## Matching a target maximum zone-centre phonon frequency without LO shift in Cu3Pt (Cu3Au type) through the pressure

At what pressure does Cu3Pt (Cu3Au type) get a maximum zone-centre phonon frequency without LO shift of 252.40 cm⁻¹, within 0.60 cm⁻¹? Calculations with PBEsol in VASP 6.6.1 answer that. The available runs are at 0, 1.5, 3 and 4.5 GPa, and computing at any other setting was not possible.

Starting at 0 GPa, the result is 240.08 cm⁻¹. With the first run at the end of the range already too low, the search could only move one way. Running 1.5 GPa gave 244.34 cm⁻¹. From a linear estimate through the last two runs, the target should be near 4.3 GPa. The closest available setting, 4.5 GPa, gives 252.60 cm⁻¹. That is within tolerance of the target, so the search stops here.